# Selecting from crystals with the Heusler structure on the basis of maximum zone-centre phonon frequency without LO shift

One at a time, 13 crystals with the Heusler structure are calculated with SevenNet-0 in SevenNet until one shows a maximum zone-centre phonon frequency without LO shift of 345 cm⁻¹, within 7 cm⁻¹. The table below lists the mean atomic mass, already known, for each candidate.

| candidate | mean atomic mass (u) |
|---|---|
| LiSc2Ru | 49 |
| VCr2Sn | 68 |
| LiSc2Co | 39 |
| MnRh2Ge | 83 |
| LiSc2Ir | 72 |
| Ni2CuSi | 52 |
| LiIn2Ru | 84 |
| Al2CoIr | 76 |
| TiNi2Pt | 90 |
| TaW2Mo | 161 |
| Al2CoRu | 53 |
| LiSc2Rh | 50 |
| Mg2CdCu | 56 |

Earlier results for crystals with the Heusler structure show that those with a higher mean atomic mass mostly have a lower maximum zone-centre phonon frequency without LO shift, which guides the choice among these candidates.

1. To begin with, Mg2CdCu is calculated and yields 208 cm⁻¹.
2. That is too low, so a crystal with a lower mean atomic mass comes next: LiSc2Co, whose mean atomic mass is 39 u. It gives 375 cm⁻¹.
3. Taking a straight line through the last two results, a mean atomic mass of about 42 u should meet the target. This makes LiSc2Ru, at 49 u, the next choice, and it gives 341 cm⁻¹.

The crystal thus meets the target within the tolerance, and the search ended.